The task is to find a pressure for Sr2ZnN2 (I4/mmm). At that pressure, the density should be 5.605 g/cm³, within 0.050 g/cm³. Calculations with PET-OMat-S in UPET answer this. The settings at which a calculation may be performed are restricted to 0, 5, 10 and 20 GPa.

At 0 GPa, the first run yields 4.586 g/cm³. So far the result was too low. It is known that pressure raises the density. That pointed to 5 GPa as the next setting. The run gave 4.901 g/cm³. A straight line through the last two runs reaches the target at about 16.2 GPa. The nearest available setting is 20 GPa. It gives 5.614 g/cm³. This is within the tolerance. The search ends here.